SevenNet-l3i5+D3(BJ) calculations in SevenNet 0.13.0, one candidate at a time, seek a surface energy of 0.74 J/m² (within 0.05 J/m²) among 10 films that contain magnesium.

The table lists the mean nearest-neighbour distance of each candidate, as obtained in earlier calculations.

```
candidate        crystal structure    film  mean nearest-neighbour distance (Å)
Mg2ZnHgSe4(010)                 Cm   8.4 Å                                2.494
Mg5TeS4(100)                 I-4m2   4.1 Å                                2.417
MgTe(110)              zinc blende  11.5 Å                                2.738
MgPbO2(100)                 P4/nmm   8.0 Å                                2.085
MgZnCdO3(100)               P2_1/m  16.4 Å                                2.107
MgZnF4(100)                   Cmmm  13.4 Å                                1.989
Mg3Se2S(100)                 I-4m2   6.2 Å                                2.455
MgHfTiO5(100)                 C2/m  10.0 Å                                1.915
MgSiAs2(110)                 I-42d   4.2 Å                                2.354
MgSiO3(11-20)                  R3c   9.7 Å                                1.741
```

Among films that contain magnesium, those with a larger mean nearest-neighbour distance have mostly had a lower surface energy in earlier results, and the choice of candidates follows this.

The search starts with MgZnCdO3(100), whose surface energy comes out as 1.95 J/m².

To bring the value down, MgTe(110) with a larger mean nearest-neighbour distance (2.738 Å) is calculated next: 0.45 J/m².

The result is too low, so Mg3Se2S(100) follows, with a smaller mean nearest-neighbour distance of 2.455 Å. It yields 0.75 J/m².

With the result inside the tolerance of the target, this crystal is the one sought. The search took three runs.